## The lattice parameter a of Sn3PbS4 (R-3m) as a function of the pressure

Calculations with PBE in VASP are used to find a pressure for Sn3PbS4 (R-3m). At that setting, the lattice parameter a should equal 4.0621 Å within 0.0060 Å. The choice of setting is limited. A run can be made at 0, 1.5, 3, 4.5 and 6 GPa only.

We begin at 0 GPa. The result is 4.1629 Å. So far the result is too high. It is known that pressure usually shortens the lattice parameters. The search therefore moves to 1.5 GPa. The value there is 4.1258 Å. On a linear estimate, the target lies at about 4.1 GPa. The nearest setting we can use is 4.5 GPa. There the value is 4.0621 Å. That value falls within the tolerance, and the search stops here.